To find the crystal among 11 crystals that contain zinc whose formation energy is -1.6464 eV/atom, within 0.0600 eV/atom, the candidates were calculated one by one with Quantum ESPRESSO at the PBEsol level. The following table summarises the mean nearest-neighbour distance of each candidate as known from earlier calculations.

<table>
<tr><th>candidate</th><th>structure</th><th>mean nearest-neighbour distance (Å)</th></tr>
<tr><td>Zn2TeSe</td><td>R-3m</td><td>2.694</td></tr>
<tr><td>Zn2HgTe2Se</td><td>I-4m2</td><td>2.590</td></tr>
<tr><td>TaZnSbO6</td><td>F-43m</td><td>2.037</td></tr>
<tr><td>ZnHg4Te5</td><td>R3m</td><td>2.767</td></tr>
<tr><td>La2Zn3Ni2Pd2Ge3</td><td>P-3m1</td><td>2.645</td></tr>
<tr><td>CaZn5O6</td><td>P3m1</td><td>1.984</td></tr>
<tr><td>ZnCu</td><td>CsCl type</td><td>2.515</td></tr>
<tr><td>LaZn2</td><td>Imma</td><td>2.755</td></tr>
<tr><td>MgZn3Cd2O6</td><td>R3</td><td>1.997</td></tr>
<tr><td>Zn3BeS4</td><td>P3m1</td><td>2.233</td></tr>
<tr><td>MgZn3O4</td><td>Cmc2_1</td><td>1.967</td></tr>
</table>

The choice of candidates was guided by earlier results for crystals that contain zinc, which show that those with a larger mean nearest-neighbour distance mostly have a higher formation energy as well.

The first candidate is MgZn3O4, whose formation energy comes out as -1.7762 eV/atom. This is too low, so the next candidate should have a larger mean nearest-neighbour distance: TaZnSbO6, with a mean nearest-neighbour distance of 2.037 Å, which gives -1.6464 eV/atom. As this falls within the allowed deviation from -1.6464 eV/atom, this crystal is the one that was sought, and the search stopped here.